Out of 11 crystals of space group P3m1 that contain selenium, we want the one with a density of 5.8 g/cm³ within 0.1 g/cm³. The density comes from PET-OMat-S calculations in UPET 0.3.1, done candidate by candidate.

Each candidate's mean atomic mass is known in advance and given below.

```
candidate    mean atomic mass (u)
Mg2Cd4SeS5                  61.46
ZnHgTeSe                   118.14
Cd2TeSe                    107.85
Zn3CdSeS3                   60.46
Zn4Cd4SeS7                  63.41
Hg8Se3S5                   125.12
Mg6Te2SeS3                  48.02
Zn2Cd2SeS3                  66.34
CoCuSe2                     70.11
ZnCdSe2                     83.93
Cd4Hg2Se3S3                 98.66
```

To pick candidates we lean on earlier results for crystals of space group P3m1 that contain selenium: those with a higher mean atomic mass mostly have a higher density.

Our first calculation is for ZnCdSe2: 5.2 g/cm³. Below target, so we go to Cd4Hg2Se3S3, whose mean atomic mass is higher at 98.66 u. Result: 5.8 g/cm³. This is close enough to the target of 5.8 g/cm³, and the search ends with this crystal after two runs.